# Screening films that contain magnesium for a given electron affinity

The aim is to find, among 10 films that contain magnesium, one with an electron affinity of 2.853 eV, to within 0.080 eV. Candidates are calculated one after another with PBEsol, using SIESTA. Structural relaxation was done first, with r2SCAN, and the calculations here were run on the resulting structures. From previous calculations, the band gaps of the candidates are:

```
candidate         crystal structure    film  band gap (eV)
BaMgC2O6(11-20)                R-3m   5.0 Å          4.139
MgPbSeS(11-20)                P-6m2   9.9 Å          1.070
MgH2(001)                    rutile  13.5 Å          3.150
MgZnO2(001)                I4_1/amd   6.4 Å          1.523
Mg5ZnO6(100)                   C2/m   6.3 Å          3.306
Mg4ZnO5(100)                   C2/m  17.2 Å          0.276
MgZn4SeS4(11-20)                R3m   5.8 Å          2.733
KMgNiIO6(11-20)                P312  10.4 Å          0.343
MgZn4O5(110)                 I4/mmm   4.3 Å          1.353
MgScGaO4(11-20)                 R3m   6.6 Å          3.301
```

For films that contain magnesium, earlier results suggest that band gap and electron affinity move in opposite directions: a larger band gap usually means a smaller electron affinity. This is how the candidates are chosen. First calculated: BaMgC2O6(11-20), giving 1.962 eV. The result is too low. We move to a crystal with a smaller band gap, MgH2(001) (3.150 eV), which gives 2.004 eV. Below the target. Next is MgZnO2(001), with a band gap of 1.523 eV, which is smaller. The calculation gives 2.846 eV. This crystal is the one that was looked for, so the search stops here.